## Sr2MnCoO5 (P4/mmm): finding the strain along [001] under uniaxial stress that gives the wanted volume per atom

For Sr2MnCoO5 (P4/mmm), at which strain along [001] under uniaxial stress does the volume per atom come to 13.28 Å³ within 0.01 Å³? This is settled by MACE-MPA-0 calculations in MACE 0.3.16. Worth bearing in mind that runs are limited to -1.2, 0, +1.2 and +2.4 %.

The first run, at 0 %, gives 13.10 Å³. Because stretching a crystal usually gives it more volume, and the current value is too low, +2.4 % is the setting to try next. It gives 13.28 Å³. This meets the target of 13.28 Å³ to within the tolerance, and the search ends.